**Matching a wanted c-axis lattice thermal conductivity at 300 K within crystals that contain aluminium: a computational search**

We search 10 crystals that contain aluminium for one with a c-axis lattice thermal conductivity at 300 K of 77 W/(m K) (to within 3 W/(m K)), calculating candidates one by one with PBEsol in the unnamed plane-wave code.

We start from the transverse speed of sound of the candidates, as found in earlier calculations.

| candidate | structure | transverse speed of sound (km/s) |
|---|---|---|
| Al6SbAs3P2 | P3m1 | 3.309 |
| AlAgHg2Te4 | I-42m | 1.519 |
| AlN | NiAs type | 6.840 |
| AlIn5Sb3As3 | P3m1 | 2.072 |
| AlGa4N5 | R3m | 4.399 |
| Al5As3P2 | R3m | 3.617 |
| AlGa4P5 | R3m | 3.683 |
| AlGaIn2Sb4 | P-4m2 | 2.098 |
| AlGa4Sb5 | R3m | 2.413 |
| AlGa3InSb5 | R3m | 2.237 |

Among crystals that contain aluminium, a higher transverse speed of sound has mostly gone with a higher c-axis lattice thermal conductivity at 300 K in earlier results. We use this to pick candidates.

We start with Al6SbAs3P2, which gives 12 W/(m K). Since the value falls short, we try AlN, whose transverse speed of sound is higher at 6.840 km/s. It gives 78 W/(m K). This crystal fits the search, and no further candidates need to be checked.